Finding a target mean nearest-neighbour distance within crystals that contain rubidium

One candidate at a time, PET-MAD-S 1.6+D3(BJ) calculations in UPET give the mean nearest-neighbour distance of 11 crystals that contain rubidium until one reaches 2.1634 Å, within 0.0700 Å. Candidates with their known mean atomic mass:

```
candidate,structure,mean atomic mass (u)
Rb5PH2,P4/mmm,58
CsRb4Ca2As3,I4/mmm,78
RbMgF3,cubic perovskite,33
Rb8SeS3,Pm-3m,72
RbH,rock salt,43
Rb5KF6,C2/m,48
RbInH8N4,P4/n,19
RbNa3H4,Pm-3m,20
Rb2CaZnF6,P4/mmm,39
RbI,CsCl type,106
RbHO,Cmcm,34
```

In earlier results on crystals that contain rubidium, mean atomic masses and mean nearest-neighbour distances mostly rise together: a higher mean atomic mass, a larger mean nearest-neighbour distance. That guides the choice. First up: Rb5PH2. Result: 2.9257 Å. Too high. A crystal with a lower mean atomic mass comes next: RbMgF3, at 33 u. It gives 2.1861 Å. That matches 2.1634 Å within the tolerance, so this is the crystal.